### Volume per atom across crystals that contain lead: locating a wanted value

Which of 11 crystals that contain lead has a volume per atom of 11.693 Å³, within 0.700 Å³? We answer this by calculating the volume per atom with PBEsol in VASP 6.6.1, one candidate after the other.

To guide the choice, here is the mean atomic mass of every candidate, known before the search.

```
candidate	structure	mean atomic mass (u)
GePbC	P3m1	97
YPb2	P6/mmm	168
CdSnPb3S5	I4mm	101
Si4PbC5	P3m1	38
VPbN2	R-3m	72
Hg2Pb3Te5	C2/m	166
Hf3SnPb2O9	P4/mmm	81
Zn5PbTe5S	P3m1	100
Pb2OF5	C2/m	66
Zr6SnPbO8F12	F-43m	44
CdSn2Pb3S6	Cmmm	97
```

To choose the next candidate, the workflow relies on earlier results for crystals that contain lead: in these, a higher mean atomic mass mostly comes with a larger volume per atom.

The first candidate is VPbN2, and its volume per atom comes out as 12.530 Å³.

Since the value is too high, we pick Pb2OF5, whose mean atomic mass is lower at 66 u. The calculation gives 16.012 Å³.

The result for Pb2OF5 does not follow the rule of thumb and moves away from the target. We keep in mind that the mean atomic mass is not the only factor and go on. Since the value is too high, we pick Zr6SnPbO8F12, whose mean atomic mass is lower at 44 u. The calculation gives 11.521 Å³.

This crystal therefore meets the target of 11.693 Å³, and the search is complete after three runs.